Question: which of 11 crystals that contain tin has a mean nearest-neighbour distance of 2.1147 Å, within 0.0400 Å? Method: MACE-MPA-0 in MACE, one candidate per run.

Each candidate is listed below with its mean atomic mass, which is already known.

\begin{tabular}{lrr}
\hline
candidate & structure & mean atomic mass (u) \\
\hline
SrSnB2O6 & R-3 & 32.4 \\
Li8Cd4PdSn3 & Pm-3m & 60.5 \\
Sr2ZrTi2SnPb2O12 & I4mm & 54.4 \\
TiSnO3 & cubic perovskite & 42.9 \\
SnSeS & Cc & 76.6 \\
MnAu2SnS4 & I-42m & 87.0 \\
K2HgSnBr6 & P4/mmm & 87.7 \\
La5Sn3 & P6\_3/mcm & 131.3 \\
Ba4Zr2HfSnO12 & P4/mmm & 61.0 \\
SrMnSn2 & I4/mmm & 95.0 \\
Lu4GeSnTe2 & I-4 & 143.3 \\
\hline
\end{tabular}

The choice is guided by earlier results for crystals that contain tin. In these, a higher mean atomic mass mostly comes with a larger mean nearest-neighbour distance.

The first run is for SrMnSn2. Its mean nearest-neighbour distance is 3.0023 Å. Too high. SrSnB2O6 is chosen next for its lower mean atomic mass of 32.4 u. The result is 1.5738 Å. A straight line through the last two results puts the target at a mean atomic mass of about 56.1 u. Of the candidates left, Sr2ZrTi2SnPb2O12 comes nearest, with 54.4 u. It gives 2.1049 Å. The crystal meets the target. No further candidates are needed.